# Finding the share of Li replaced by Na that gives Li2S (antifluorite) a target bulk modulus

To find the share of Li replaced by Na at which Li2S (antifluorite) has a bulk modulus of 29.8 GPa (within 0.4 GPa), I ran a series of PBEsol calculations in VASP 6.6.1. Please keep in mind that only 0, 25, 50, 87.5 and 100 % can be computed. Intermediate settings are not accessible.

At 0 %, the calculation gives 42.7 GPa. With the first run at the end of the available range giving a value that is too high, all remaining settings lie on one side of it. Of these, 50 % is tried next and gives 34.6 GPa. Linearly, the target would be reached at about 80 %. The nearest setting available is 87.5 %, and it yields 30.7 GPa. A straight line through the last two runs reaches the target at about 96 %. The nearest available setting is 100 %, which gave 29.6 GPa. This agrees with 29.8 GPa within the tolerance, so no further runs are needed.